### Picking a crystal by its longitudinal speed of sound among crystals that contain aluminium

Which of these 14 crystals that contain aluminium has a longitudinal speed of sound of 4.377 km/s, within 0.200 km/s? We calculate the longitudinal speed of sound one candidate at a time with PBEsol in VASP.

Listed below is the known mean atomic mass for each of the candidates.

```
candidate,mean atomic mass (u)
Al7GaP8 (Pm),32
CsAlF4 (I-4m2),39
ScAl3 (Cu3Au type),31
Al2GaInSb4 (I-42m),91
NbAl6W (Cmmm),55
AlGa4As4P (Imm2),64
ZrNb3Al2C2 (P3m1),56
AlAgO2 (I-42d),42
Al3BAsP3 (Pmm2),32
AlAuTe2 (I-42d),120
AlGa3In2N6 (P31m),46
Al2CuAuSe4 (I-4),79
AlIn3As4 (P-4m2),84
Sc2AlN3 (P-3m1),26
```

For crystals that contain aluminium, earlier results point to a pattern: when the mean atomic mass is higher, the longitudinal speed of sound is mostly lower. We choose candidates with that in mind. The first calculation, for Sc2AlN3, gives a longitudinal speed of sound of 10.053 km/s. Too high. We move to a higher mean atomic mass and take Al2GaInSb4, with 91 u, which gives 4.180 km/s. That is close enough to 4.377 km/s. This crystal is the answer, and the search took two runs.